At which pressure does the volume per atom of Mg2Sn (Fm-3m) reach 24.1 Å³, within 0.4 Å³? We answer this with PBE calculations in the unnamed plane-wave code. Only -2, -1, 0, 1.8, 4.2, 9, 18, 30, 45 and 60 GPa can be chosen as settings for a run.

Our first calculation is at 0 GPa. It gives 26.4 Å³. So far the result is too high. We know that pressure lowers the volume per atom, and this tells us which side to move to. The next setting is 9 GPa, and it gives 22.5 Å³.

From the last two runs, a straight line suggests 5.3 GPa. We take the nearest available setting, 4.2 GPa, and obtain 24.2 Å³. This matches the target of 24.1 Å³ within the tolerance, so the search stops after three runs.